Calculations with PBE in VASP are used to find the pressure at which the volume per atom of WCS (C2/m) comes to 11.829 Å³, within 0.020 Å³. Calculations can be run only at the settings 0, 2.5, 5, 7.5 and 10 GPa, so the answer has to be taken from among these values.

The search starts at 0 GPa, with a result of 11.956 Å³. It is known that pressure lowers the volume per atom. As the value obtained so far is too high, the search moves to 5 GPa, and the result there is 11.707 Å³. A straight line through the last two runs reaches the target at about 2.6 GPa. The nearest available setting is 2.5 GPa, which gives 11.828 Å³. The target, 11.829 Å³, is reached within the tolerance, so the search ends.

For reference, all of these runs are collected in the following table in the order they were carried out.

| pressure (GPa) | volume per atom (Å³) |
|---|---|
| 0 | 11.956 |
| 5 | 11.707 |
| 2.5 | 11.828 |